At what strain along [010] under uniaxial stress does the transverse strain of TiTa3Si8 (C222) reach -0.35 %, to within 0.08 %? This is answered with a series of r2SCAN calculations in VASP. The permitted settings are fixed at -2.4, -1.2, +1.2 and +2.4 %, and no other values can be requested.

The search begins with a run at -1.2 %. The result is 0.45 %. At this point the result is too high. It is known that a crystal that is stretched in one direction usually shrinks across it, so the search moves to +1.2 %, obtaining -0.40 %. That is within the tolerance of the target value, and no further runs are needed.